PBEsol calculations in CP2K 2026.2 are used to find at which pressure the mean nearest-neighbour distance of HfWO5 (I4mm) equals 1.8260 Å, within 0.0020 Å. Calculations can be carried out only at the following settings: 0, 3, 6 and 9 GPa.

At 6 GPa, the first run gives 1.8356 Å.

So far the result is too high, and pressure usually brings the atoms closer together. This points to 9 GPa as the next setting, which yields 1.8257 Å.

This meets the target of 1.8260 Å within the tolerance, and no further runs are needed after two runs.

For exactly 1.8260 Å, interpolation between runs gives about 8.91 GPa.